We search among 12 sheets that contain tin for one whose electron affinity equals 3.76 eV to within 0.10 eV. Each candidate is calculated in turn, using HSE06@PBE in GPAW. The structures used here were not relaxed with the same method but had been relaxed beforehand with rev-vdW-DF2. From earlier calculations, we know the band gap of each candidate. The values are collected in the table below.

```
candidate           form  band gap (eV)
GeSnSb4Te8  single layer          0.874
SnBiSbTe4   single layer          0.894
BaSn2PbF8       2 layers          5.031
MoSnO5          2 layers          4.129
SnPbO2          4 layers          1.434
SnPb2O3         2 layers          2.019
GeSnSe2         4 layers          1.014
PtSnP2Se6       2 layers          1.343
HfSnO3      single layer          4.761
Sn2PbO3         2 layers          2.116
SnAsSe3         2 layers          0.795
SnPbBr4     single layer          3.060
```

Among sheets that contain tin, a larger band gap has mostly gone together with a smaller electron affinity in earlier results, and the search uses this to decide which candidate to try.

Taking HfSnO3 first, we obtain 1.43 eV.

Since the value lies below the target, we turn to a crystal with a smaller band gap, namely SnPbO2 with 1.434 eV, and obtain 3.73 eV.

Because this result meets the target of 3.76 eV within the tolerance, this crystal is the one the search was after.